For HfO2 (Pca2_1), the mean nearest-neighbour distance depends on the biaxial strain in the (001) plane. We look for the setting that gives 2.0548 Å, within 0.0010 Å, using PET-OMAD-S in UPET. Runs can only be made at -1.5, -0.75, 0, +0.75 and +1.5 %.

Our first run is at +0.75 %. It yields 2.0596 Å. Here the result is too high. Since stretching a crystal usually moves its atoms apart, we can tell where to look rather than guess. The next run uses 0 %, and it yields 2.0543 Å. That value is near enough to the target, so we stop after two runs.